The question is at which biaxial strain in the (001) plane the density of SrIr2 (cubic Laves) comes to 13.314 g/cm³, within 0.020 g/cm³. The runs use PW91 in SIESTA. Only the settings -1, 0, +1 and +2 % can be computed.

The search starts at 0 %. The result is 13.426 g/cm³. The value so far is too high. Since stretching a crystal usually lowers its density, the next setting is +2 %. It gives 13.190 g/cm³. A straight line through the last two runs reaches the target at about +0.9 %. The nearest available setting is +1 %. It gives 13.309 g/cm³. This is close enough. The search stops.